The aim here is to find the pressure for which BaMg2Sb2 (P-3m1) has a volume per atom of 30.6 Å³, to within 0.1 Å³. Calculations were carried out with VASP at the PBEsol level. Runs are available at 0, 1.5, 3 and 4.5 GPa and at no other settings.

At 4.5 GPa, the calculated value is 28.8 Å³. The current value is too low. As pressure lowers the volume per atom, the appropriate next setting is 3 GPa, and this yields 29.6 Å³. A straight line through the last two runs reaches the target at about 1.1 GPa. The nearest available setting is 1.5 GPa, which gives 30.6 Å³. As this falls within the tolerance, the search stops, having taken three runs in total.